## Crystals of space group R3m that contain oxygen: selection by bulk modulus

To identify which of 10 crystals of space group R3m that contain oxygen had a bulk modulus of 131.94 GPa within 5.00 GPa, the candidates were calculated individually with PBEsol in VASP 6.6.1.

For each candidate, the formation energy obtained in earlier calculations is listed in the table that follows.

\begin{tabular}{lr}
\hline
candidate & formation energy (eV/atom) \\
\hline
HfGeO3 & -2.59 \\
MgZnCd2O4 & -1.51 \\
RbIO3 & -1.12 \\
Ga2Cd3O6 & -1.34 \\
RbClO3 & -0.85 \\
RbBrO3 & -0.77 \\
VGa3O7 & -2.08 \\
Li2Mg2CO & -0.63 \\
K2BrClO6 & -0.80 \\
SnSiO3 & -1.91 \\
\hline
\end{tabular}

In earlier results for crystals of space group R3m that contain oxygen, crystals whose formation energy was higher mostly had a lower bulk modulus. Candidates were chosen with this in mind.

The search began with VGa3O7, which gave a bulk modulus of 141.57 GPa. As the value exceeded the target, the next candidate was SnSiO3, whose formation energy was higher at -1.91 eV/atom. The result was 180.03 GPa. Against the expected tendency, SnSiO3 gave a value further from the target, so the formation energy could not account for everything. To lower the result, a candidate with a higher formation energy was selected, namely Ga2Cd3O6 (-1.34 eV/atom). It gave 133.98 GPa. The value agreed with the target of 131.94 GPa, so this crystal was taken as the one sought.